Among 10 films with (100) faces, one with a work function of 5.7 eV (tolerance 0.1 eV) is wanted. Candidates are calculated singly with PBE in VASP. Known values of mean nearest-neighbour distance from earlier calculations are collected here for all candidates.

\begin{tabular}{lrrr}
\hline
candidate & crystal structure & film & mean nearest-neighbour distance (Å) \\
\hline
CoNiSi2(100) & P2\_1 & 13.4 Å & 2.29 \\
Ni3Pt2(100) & C2/m & 3.7 Å & 2.53 \\
LaCuSbO(100) & P4/nmm & 4.1 Å & 2.40 \\
AlSb(100) & I-4m2 & 8.2 Å & 2.82 \\
FeCoNi(100) & Imm2 & 4.9 Å & 2.40 \\
SrSi(100) & Cmcm & 4.8 Å & 2.76 \\
SrCu2Sb2(100) & P4/nmm & 4.6 Å & 2.70 \\
IrWO4(100) & Cmmm & 13.2 Å & 1.96 \\
Al5Co2Rh3(100) & C2/m & 12.0 Å & 2.48 \\
ZrTi2Ni3(100) & – & 8 Å, Zr at the surface & 2.52 \\
\hline
\end{tabular}

For films with (100) faces, earlier results link a larger mean nearest-neighbour distance to a smaller work function in most cases. This trend guides which candidate is tried next. For LaCuSbO(100), the first candidate, the calculated work function is 4.4 eV. Too low. The next candidate, IrWO4(100), has a smaller mean nearest-neighbour distance of 1.96 Å and gives 5.7 eV. With this result, the sought crystal is found and the search is complete.